## Searching crystals of space group Pm that contain nitrogen for a crystal with a given band gap

One candidate at a time, PBE calculations in VASP 6.6.1 give the band gap of 14 crystals of space group Pm that contain nitrogen, until one reaches 1.19 eV within 0.09 eV.

The table below collects the mean nearest-neighbour distance of all candidates, as obtained in earlier calculations.

| candidate | mean nearest-neighbour distance (Å) |
|---|---|
| Ta3Nb2VN6 | 2.1871 |
| AlGa5Sb3N3 | 2.1774 |
| Zr3Si3N8 | 1.8344 |
| YScAl4N6 | 1.9829 |
| AlIn3AsN3 | 2.1148 |
| Al3As3N8 | 1.8265 |
| Sc5Al3N8 | 2.1381 |
| Ta3Nb3C4N2 | 2.1243 |
| ScIn3N4 | 2.1473 |
| Al3InAs2N2 | 2.0703 |
| HfSi2Ge2SnN8 | 1.8219 |
| Al3BN4 | 1.7410 |
| ZrSi3Ge2N8 | 1.7901 |
| ScAlIn2N4 | 2.0235 |

In crystals of space group Pm that contain nitrogen, the band gap is mostly smaller when the mean nearest-neighbour distance is larger, as earlier results show. The search uses this trend to pick candidates.

The search starts with Zr3Si3N8, which gives 1.95 eV. To lower the result, the search moves to a larger mean nearest-neighbour distance, choosing YScAl4N6 (1.9829 Å). Its result is 1.46 eV. A straight line through the last two results puts the target at a mean nearest-neighbour distance of about 2.0647 Å. Of the remaining candidates, Al3InAs2N2 comes nearest, at 2.0703 Å, and gives 0.00 eV. From the last two results, a linear estimate puts the target at about 1.9991 Å in mean nearest-neighbour distance. Among those left, ScAlIn2N4 is nearest at 2.0235 Å, and its result is 1.16 eV. The value meets the target 1.19 eV within the tolerance, so this crystal is the result of the search.